## Finding the pressure that gives Al2Ru (I4/mmm) a chosen lattice parameter a

I tried to determine the pressure at which Al2Ru (I4/mmm) reaches a lattice parameter a of 3.1230 Å, allowing a deviation of 0.0040 Å. All runs were done with PBEsol in SIESTA. My calculations are limited to the settings 0, 4, 8 and 12 GPa.

I started at 0 GPa and got 3.1321 Å. Because pressure usually shortens the lattice parameters, and my value was too high, I tried 8 GPa next and obtained 3.0902 Å. Because the target fell between the values at 0 GPa and 8 GPa, I picked 4 GPa as a point in between, which gave 3.1101 Å. My search ended without a suitable setting. The target of 3.1230 Å falls between the results of 0 GPa and 4 GPa, and since these are neighbours, there is nothing in between to try. The closest result is 3.1321 Å, for 0 GPa. Interpolating linearly, I would expect the target at about 1.7 GPa.